Which of 13 crystals of space group Pna2_1 has a band gap of 1.36 eV within 0.20 eV? To answer this, candidates were calculated one after another using PBEsol as implemented in VASP 6.6.1. Known values of mean atomic mass for the candidates are collected in the table below.

```json
[
  {"candidate": "SiO2", "mean atomic mass (u)": 20.03},
  {"candidate": "MgSiN2", "mean atomic mass (u)": 20.10},
  {"candidate": "NaGaO2", "mean atomic mass (u)": 31.18},
  {"candidate": "Zn2NCl", "mean atomic mass (u)": 45.05},
  {"candidate": "CdSb2", "mean atomic mass (u)": 118.64},
  {"candidate": "MgSiAs2", "mean atomic mass (u)": 50.56},
  {"candidate": "CdP2", "mean atomic mass (u)": 58.12},
  {"candidate": "SbO2", "mean atomic mass (u)": 51.25},
  {"candidate": "ZnSnN2", "mean atomic mass (u)": 53.03},
  {"candidate": "CsAlSiO4", "mean atomic mass (u)": 36.00},
  {"candidate": "LiAlSe2", "mean atomic mass (u)": 47.97},
  {"candidate": "MgCl2", "mean atomic mass (u)": 31.74},
  {"candidate": "MgSnN2", "mean atomic mass (u)": 42.76}
]
```

Earlier results for crystals of space group Pna2_1 show that those with a higher mean atomic mass mostly have a smaller band gap, and this trend was used to guide the choice of candidates.

For CsAlSiO4, taken first, the result is 4.62 eV.

Being above the target, this result points to a higher mean atomic mass. CdP2, with 58.12 u, was therefore calculated next and gives 1.36 eV.

This crystal is therefore the one sought, and the search ends here.